### Adjusting biaxial strain in the (001) plane to reach a set volume per atom for ScPO4 (I4_1/amd)

Runs with PET-OMat-S in UPET are used to locate the biaxial strain in the (001) plane at which the volume per atom of ScPO4 (I4_1/amd) equals 10.88 Å³, within 0.01 Å³. Settings that can be run are limited to -1, -0.5, 0, +0.5 and +1 %.

Run 1, at 0 %, gives 10.80 Å³. Current value: too low. Since stretching a crystal usually gives it more volume, the next setting is +0.5 %. Result: 10.88 Å³. That meets the target 10.88 Å³ within tolerance. Search stopped after two runs.